# Determination of the pressure that gives TaS2 (R-3m) a prescribed Fermi velocity

The Fermi velocity of TaS2 (R-3m) depends on the pressure. The setting at which it reaches 5.46 ×10⁵ m/s, within 0.02 ×10⁵ m/s, is located here by calculations with LDA in Elk 10.4.9. Before these calculations, the structures were relaxed with a different method, r2SCAN+D3(BJ). Only the settings 0, 2, 4 and 6 GPa are accessible to calculation.

At 0 GPa, the starting point, the result is 5.01 ×10⁵ m/s. The next run uses 2 GPa and gives 5.17 ×10⁵ m/s. It was chosen because the first run, at a setting at one end of the range, had given a value that was too low, which left only settings on one side. A straight line through the last two runs reaches the target at about 5.6 GPa. The nearest available setting is 6 GPa, which gives 5.47 ×10⁵ m/s. The deviation from the target is within the tolerance, and the search ends here.

For reference, every run is collected below in the order of execution.

```
pressure (GPa),mean Fermi velocity (×10⁵ m/s)
0,5.01
2,5.17
6,5.47
```